Goal: find, among 11 crystals that contain zinc, one with a volume per atom of 19.63 Å³ (±0.30 Å³). Each candidate is calculated in turn with HISS in the unnamed code.

Each candidate's mean atomic mass is known in advance:

<table>
<tr><th>candidate</th><th>mean atomic mass (u)</th></tr>
<tr><td>Zn2AlAgTe4 (I-42m)</td><td>97</td></tr>
<tr><td>Y3Zn2Pd (P4/mmm)</td><td>84</td></tr>
<tr><td>Zn3In3AsP2Te3 (Cm)</td><td>88</td></tr>
<tr><td>ZnGeP2 (I-42d)</td><td>50</td></tr>
<tr><td>MgZnS2 (P3m1)</td><td>38</td></tr>
<tr><td>Y3Zn2Au (P4/mmm)</td><td>99</td></tr>
<tr><td>ZnGeSb2 (I-42d)</td><td>95</td></tr>
<tr><td>ZnCd3Se4 (P3m1)</td><td>90</td></tr>
<tr><td>ZnAlCuSe3 (Cm)</td><td>65</td></tr>
<tr><td>Zn2SeO (P-4m2)</td><td>56</td></tr>
<tr><td>ZnS (P6_3mc)</td><td>49</td></tr>
</table>

Earlier results for crystals that contain zinc show that a higher mean atomic mass mostly goes with a larger volume per atom, which guides the choice here.

First candidate ZnGeSb2, result 28.09 Å³. Too high. A lower mean atomic mass should help, so ZnS (49 u) comes next and yields 19.58 Å³. This crystal fits, so the search stops.